## Search over biaxial strain in the (0001) plane for a target minimum direct gap of ScGaIn2O6 (R3)

The question addressed is at which biaxial strain in the (0001) plane the minimum direct gap of ScGaIn2O6 (R3) reaches 2.61 eV, within 0.01 eV. This is answered by PBEsol calculations in VASP 6.6.1. Runs are possible at -0.75, 0, +0.75 and +1.5 % and at no other settings.

A first run was made at +0.75 %, giving 2.47 eV. As the value is too low and the direction could not yet be judged, a second run was carried out at -0.75 %. A value of 2.61 eV was obtained. The result lies within the tolerance of the target, and no further runs are made. In total, two runs were required.